The mean nearest-neighbour distance across crystals that contain iron: finding a match

Here the question is which crystal among 11 crystals that contain iron reaches a mean nearest-neighbour distance of 2.47 Å, within 0.03 Å. We calculate the mean nearest-neighbour distance candidate by candidate with PBE in VASP.

We can use the mean atomic mass, which is already known for all candidates, and which the table below lists.

```
candidate,mean atomic mass (u)
FeNi2 (cubic Laves),57.74
TiFeO3 (R3c),30.34
FeCo2Si (Heusler),50.45
FeCu2Sn (Amm2),75.41
MgFePd (Imma),62.19
LiFe2AgO4 (P2/m),36.31
Fe5Ni3Pt2 (R-3m),84.55
Fe3Co (Cu3Au type),56.62
V6FeGe (Pm-3),54.27
LaFe2BiO6 (R3),55.56
CaHfFe2O6 (R32),42.63
```

Earlier results for crystals that contain iron show that those with a higher mean atomic mass mostly have a larger mean nearest-neighbour distance, and we use this to guide the choice of candidates.

1. We start with FeCu2Sn, whose mean nearest-neighbour distance comes out as 2.61 Å.
2. The result lies above the target. Following the rule of thumb, we pick a crystal whose mean atomic mass is lower, namely MgFePd (62.19 u), and obtain 2.62 Å.
3. The result for MgFePd moved away from the target, against the rule of thumb, so the mean atomic mass is not all that counts. We continue the search. Since we are above the target, the next candidate should have a lower mean atomic mass. We choose V6FeGe, whose mean atomic mass is 54.27 u, and get 2.37 Å.
4. A straight line through the last two results puts the target at a mean atomic mass of about 57.44 u. Of the candidates left, FeNi2 is closest, at 57.74 u. It gives 2.45 Å.

So FeNi2 is the crystal we were looking for, with a value of 2.45 Å, found after four runs.